This report tracks a search among 10 crystals that contain gallium for a mean nearest-neighbour distance of 2.6863 Å within 0.0300 Å, using r2SCAN in VASP, one candidate per run.

The mean atomic mass of each candidate is already known:

\begin{tabular}{lr}
\hline
candidate & mean atomic mass (u) \\
\hline
BaGa5 (P6/mmm) & 80.99 \\
Al3GaSb3P (Pm) & 68.37 \\
Ga3InSb4 (Pmm2) & 101.38 \\
Ga3WMo2O12 (C2/m) & 43.16 \\
GaInAsP (Pmn2\_1) & 72.61 \\
ZnGa2Se4 (I-4) & 74.39 \\
Ga3SbAsP (Cm) & 72.80 \\
GaAuRe2 (P4/mmm) & 159.78 \\
AlGa3Sb2As2 (Pmm2) & 78.69 \\
Na3Ga2In3N6 (P-6) & 45.49 \\
\hline
\end{tabular}

Earlier results show that for crystals that contain gallium the mean atomic mass and the mean nearest-neighbour distance mostly rise together: a higher mean atomic mass, a larger mean nearest-neighbour distance. The choice follows this rule.

The first candidate is AlGa3Sb2As2, with a mean nearest-neighbour distance of 2.5430 Å.

Too low. We move to a higher mean atomic mass and take Ga3InSb4 (101.38 u), which gives 2.6788 Å.

This crystal is therefore the one looked for. Search complete after two runs.